For Al3Cu2Ir (Fmm2), the lattice parameter c is to be brought to 8.51 Å, within 0.01 Å, by choosing the pressure. Calculations with PBEsol in VASP 6.6.1 at different settings settle the question. Calculations are available only at 0, 1.5, 3 and 6 GPa, so the answer has to be chosen from among these settings.

The search opens with a run at 1.5 GPa, which gives 8.54 Å. We know that pressure usually shortens the lattice parameters. With the value so far too high, this tells us to continue with 6 GPa, and that run yields 8.44 Å.

Taking the last two runs as points on a straight line puts the target at roughly 2.8 GPa. Running at 3 GPa, as near to that as the settings allow, gives 8.51 Å. This is within the tolerance, so the search ends here after three runs.